Objective: identify which of 11 crystals that contain hafnium has a mean nearest-neighbour distance of 2.47 Å, within 0.02 Å. The mean nearest-neighbour distance is calculated with r2SCAN+rVV10 in VASP 6.6.1, one candidate at a time. The table below gives the mean atomic mass of every candidate, which is known beforehand.

```
candidate  structure  mean atomic mass (u)
Sr2HfTaO6     P4/mmm                  63.1
HfPtSe4         C2/m                 114.9
HfTiS4          P3m1                  59.1
ZrHfS4         P-3m1                  66.3
HfTiSe2S2         Cm                  74.7
ZrHfN2        P4/mmm                  74.4
HfTiSe4        P-3m1                  90.4
Sr2HfNbO6     P4/mmm                  54.3
SrHfO3        P4/mbm                  62.8
Sr2HfRuO6     P4/mmm                  55.1
HfS2          P2_1/m                  80.9
```

The choice of candidate follows a trend seen in earlier results for crystals that contain hafnium. There, a higher mean atomic mass mostly comes with a larger mean nearest-neighbour distance.

Starting with ZrHfS4, the calculated mean nearest-neighbour distance is 2.55 Å.

The result is above the target, so the next candidate has a lower mean atomic mass: HfTiS4, at 59.1 u. It gives 2.48 Å.

This crystal meets the target of 2.47 Å within tolerance. The search ends after two runs.